Which of the 9 crystals of space group R3m that contain phosphorus reaches an estimated Vickers hardness of 3.37 GPa, within 0.09 GPa? The candidates are calculated in turn with MACE-MPA-0, using MACE 0.3.16.

The bulk modulus of each candidate is known from earlier calculations and is listed in the following table.

| candidate | bulk modulus (GPa) |
|---|---|
| AlInP2 | 84.33 |
| AlIn4As3P2 | 62.91 |
| Ga2In3AsP4 | 66.17 |
| GaB3Sb3P | 97.13 |
| In7As6P | 54.83 |
| Al2In3P5 | 80.09 |
| Ga2AsP | 74.54 |
| Al5B2As5P2 | 84.55 |
| In4As3P | 56.49 |

The choice is guided by earlier results for crystals of space group R3m that contain phosphorus, which show that those with a higher bulk modulus mostly have a higher estimated Vickers hardness. The first candidate is Ga2In3AsP4, and its estimated Vickers hardness comes out as 4.57 GPa. The result exceeds the target. The next candidate therefore has a lower bulk modulus: In7As6P (54.83 GPa), which gives 3.25 GPa. According to a straight line through the last two points, the target lies at a bulk modulus of about 55.86 GPa. The remaining candidate closest to this is In4As3P (56.49 GPa), giving 3.36 GPa. The result falls within the tolerance, and the search among the crystals stops here after three runs.